Which of 10 crystals that contain germanium has a minimum direct gap of 1.405 eV, within 0.060 eV? We calculate the minimum direct gap for one candidate at a time with PBE0@PBE in GPAW. Before the calculations, each structure was relaxed using rVV10. The following table gives the known mean atomic mass for each candidate.

```
candidate,mean atomic mass (u)
Ge4TeSe2S (Pm),76
GeBiSb3S7 (P3m1),73
GeSnF4 (P2_1),45
Ge7SnSe8 (Cm),79
Ge7SnO8 (Cm),47
Ge7SnS8 (Cm),55
Ge3SnSe2S2 (Pm),70
In3GeSbSe7 (P3m1),91
Ge2BrN (Pmn2_1),60
GeS (Pnma),52
```

The search is guided by earlier results for crystals that contain germanium: where the mean atomic mass is higher, the minimum direct gap is mostly smaller.

We start with Ge7SnSe8 and obtain a minimum direct gap of 2.113 eV. The value is too high. In3GeSbSe7, with a higher mean atomic mass of 91 u, comes next and gives 1.404 eV. The result matches the target of 1.405 eV, so this is the crystal sought. The search ends after two runs.